# Which of the crystals that contain titanium had the elastic constant C33 we wanted

The search ran over 12 crystals that contain titanium, looking for an elastic constant C33 of 68 GPa within 10 GPa. Candidates were calculated one after another with PET-OMat-S in UPET 0.3.1.

The table below gave the volume per atom for every candidate, taken from earlier calculations.

<table>
<tr><th>candidate</th><th>structure</th><th>volume per atom (Å³)</th></tr>
<tr><td>Hf2Ti2VN5</td><td>I4mm</td><td>10.5</td></tr>
<tr><td>BaHfTi2O6</td><td>P4/mmm</td><td>12.2</td></tr>
<tr><td>Li2TiAu</td><td>P4/mmm</td><td>16.0</td></tr>
<tr><td>TiAlNiCu</td><td>P4mm</td><td>13.3</td></tr>
<tr><td>Ti2AlRu</td><td>P4/mmm</td><td>15.4</td></tr>
<tr><td>Ti4Ni3P8</td><td>P-4m2</td><td>13.6</td></tr>
<tr><td>TiTaAl2</td><td>P4/mmm</td><td>16.5</td></tr>
<tr><td>TiNbVN3</td><td>P3m1</td><td>9.9</td></tr>
<tr><td>TiCdBi2</td><td>R-3m</td><td>26.5</td></tr>
<tr><td>HfTi6C7</td><td>R-3m</td><td>10.6</td></tr>
<tr><td>HfTi5O6</td><td>P-6</td><td>10.9</td></tr>
<tr><td>TiCrB</td><td>P-62m</td><td>11.0</td></tr>
</table>

Among crystals that contain titanium, earlier results showed a larger volume per atom mostly going with a lower elastic constant C33, and that guided which candidate we picked.

The search began with TiNbVN3, at 385 GPa. The value was too high. Next came TiTaAl2, a crystal with a larger volume per atom (16.5 Å³), and it gave 167 GPa. It was too high, so we went for a crystal with a larger volume per atom. That was TiCdBi2, at 26.5 Å³, and it came out at 65 GPa. So this was the crystal we had been looking for.